The task in this entry is to find, among 12 crystals of two elements, one whose elastic constant C11 is 72.3 GPa within 10.0 GPa. Each candidate is calculated separately with PW91 in VASP.

For each candidate, the table gives its mean nearest-neighbour distance from earlier calculations.

```
candidate           mean nearest-neighbour distance (Å)
ZrN (rock salt)                                  2.2992
Ni3Ge (Cu3Au type)                               2.5328
TiRu (CsCl type)                                 2.6687
CrSi2 (P6_222)                                   2.4760
Li3Ag (Fm-3m)                                    2.7995
AlCo (CsCl type)                                 2.4689
InN (wurtzite)                                   2.1837
GeSe (rock salt)                                 2.8345
ScN (rock salt)                                  2.2577
ScTe (NiAs type)                                 2.9552
Bi5Sb3 (R3m)                                     3.0452
GeS (rock salt)                                  2.7205
```

For crystals of two elements, earlier results show that a lower elastic constant C11 mostly comes with a larger mean nearest-neighbour distance. This guides my choice among the candidates. For GeSe, the first candidate, the result is 160.1 GPa. To bring the value down I take ScTe, whose mean nearest-neighbour distance of 2.9552 Å is larger. It yields 88.8 GPa. A straight line through the last two results puts the target at a mean nearest-neighbour distance of about 2.9831 Å. Of the candidates left, Bi5Sb3 comes nearest with 3.0452 Å, and it gives 74.8 GPa. With this result the crystal matches the target, and I stop.